**Locating a prescribed effective electron mass within crystals that contain nitrogen**

This section searches 10 crystals that contain nitrogen for an effective electron mass of 0.32 mₑ, with a tolerance of 0.02 mₑ. The calculations use r2SCAN+rVV10 in VASP and proceed candidate by candidate.

Previous calculations supply the band gap for all candidates. They are listed below.

| candidate | structure | band gap (eV) |
|---|---|---|
| AlB2N3 | C2/m | 3.416 |
| NaN3 | R-3m | 4.365 |
| BN | R3m | 4.613 |
| AlB2N3 | Fmm2 | 3.380 |
| Al2GaP2N | P3m1 | 0.515 |
| ZrIN | R-3m | 0.968 |
| YSc4InN6 | Cm | 0.948 |
| YSc2InN4 | P2/m | 1.185 |
| Mg4HfN4 | P-43m | 2.987 |
| GaB2N3 | Fmm2 | 3.309 |

Earlier work on crystals that contain nitrogen shows a common tendency. Those with the larger band gap mostly also have the larger effective electron mass. The next candidate is chosen with this in mind.

We begin with BN, which gives 0.48 mₑ. Since the value is too high, the next candidate should have a smaller band gap. For NaN3 (4.365 eV), the result is 1.46 mₑ. With NaN3, the search moves away from the target. The band gap clearly does not account for everything. We proceed nonetheless. The next candidate, Al2GaP2N, has a smaller band gap of 0.515 eV, since the last result was too high. It gives 0.22 mₑ. A straight line through the last two results puts the target at a band gap of about 0.825 eV. Among the remaining candidates, YSc4InN6 comes nearest with 0.948 eV, and it gives 0.32 mₑ. This meets the target of 0.32 mₑ within the tolerance. The crystal sought has been found after four runs.